# Finding the right transverse speed of sound among crystals of space group P4/mmm

Looking for a transverse speed of sound of 3.976 km/s within 0.050 km/s among 12 crystals of space group P4/mmm, calculating one candidate at a time with MACE-MPA-0 in MACE.

For a start, here is the mean nearest-neighbour distance of each candidate from earlier calculations.

| candidate | mean nearest-neighbour distance (Å) |
|---|---|
| Ba3Zr2HfO9 | 2.29 |
| CoNi6Pd | 2.49 |
| Li6BrClO2 | 2.13 |
| Ca2CuAsO4 | 2.14 |
| Mn6Hg2CN | 2.17 |
| TiMoN2 | 2.14 |
| CoNi6Sn | 2.51 |
| VIr | 2.67 |
| ZrAl2PbO6 | 2.01 |
| ZrRuN2 | 2.19 |
| TiTaB2 | 2.27 |
| CuAu | 2.72 |

Among crystals of space group P4/mmm, a larger mean nearest-neighbour distance mostly goes with a lower transverse speed of sound in earlier results. We use that to guide the choice.

1. We started with TiMoN2. Its transverse speed of sound comes out at 3.307 km/s.
2. Too low, so we chose ZrAl2PbO6, with a smaller mean nearest-neighbour distance of 2.01 Å. It gives 3.969 km/s.

That settles it: this is the crystal we were looking for.